**Searching crystals that contain lead for a chosen mean nearest-neighbour distance**

Which of 13 crystals that contain lead has a mean nearest-neighbour distance of 2.0688 Å, within 0.0400 Å? We calculate the mean nearest-neighbour distance of one candidate at a time with PET-OMAD-S in UPET. The following table gives the known mean atomic mass of each candidate.

| candidate | mean atomic mass (u) |
|---|---|
| AgPb (P4/mmm) | 157.53 |
| Pb4Te3S (Pm-3m) | 155.46 |
| Y6InPbC2 (P4/mmm) | 87.95 |
| Ge7Sn3Pb2 (Cm) | 106.58 |
| AgPb2 (P6/mmm) | 174.09 |
| AgPbB (P6_3/mmc) | 108.63 |
| Pb2Sb2O7 (Fd-3m) | 69.99 |
| Ge2SnPb (Pmm2) | 117.79 |
| La2Cu2SnPb (P-6m2) | 121.80 |
| YScPb (I4/mmm) | 113.69 |
| TiSnPb2O6 (Amm2) | 67.70 |
| SnPb3 (Cu3Au type) | 185.08 |
| SiPb9 (R3m) | 189.29 |

For crystals that contain lead, earlier results link the two properties: where the mean atomic mass is higher, the mean nearest-neighbour distance is mostly larger too. That pattern steers the search.

The first candidate is YScPb, and its mean nearest-neighbour distance comes out at 3.0987 Å. To bring the value down, we try TiSnPb2O6, with a mean atomic mass of 67.70 u, which is lower. It returns 2.0442 Å. This is the crystal the search is after, found after two runs.